Among 10 crystals that contain gallium, we seek one with a bulk modulus of 180.27 GPa within 6.00 GPa. The calculations use PBEsol as implemented in VASP, one candidate at a time.

The following table lists the formation energy of every candidate from earlier calculations.

```
candidate	formation energy (eV/atom)
GaAl3N4 (P-4m2)	-1.277
GaInBi2O6 (P-6m2)	-1.467
AlGa2SbAs2 (Imm2)	-0.236
AlGa2InSb4 (R3m)	-0.087
NbGaO4 (I-4m2)	-2.375
GaIn4Sb2P3 (R3m)	-0.081
AlGaIn2Sb4 (I-4)	-0.093
Ga3NiRu2 (P-3m1)	-0.380
AlGaIn2As3P (Cm)	-0.277
AlGa4InP6 (R3)	-0.382
```

The choice of candidates follows a trend in earlier results for crystals that contain gallium. There, a higher formation energy mostly comes with a lower bulk modulus.

We start with GaIn4Sb2P3, which gives 54.53 GPa. Since the value is below the target, we try GaInBi2O6, with a lower formation energy of -1.467 eV/atom. This gives 148.35 GPa. The value lies below the target, so we move to a lower formation energy. NbGaO4 has -2.375 eV/atom and gives 179.46 GPa. The target, 180.27 GPa, is thus met by this crystal. In total the search took three runs.